Using UPET 0.3.1 with PET-OMat-S, a series of runs for SiGe3Sn2 (Imm2) was made to locate the biaxial strain in the (001) plane that gives an in-plane stress of -0.9 GPa to within 0.1 GPa. Runs are restricted to -1, -0.5, +0.5 and +1 %.

The first run, at -0.5 %, gives -0.4 GPa. Because more stretching needs more tensile stress, a result that is too high points to -1 % as the next setting. That run gives -0.9 GPa. With this value inside the tolerance, the search is complete.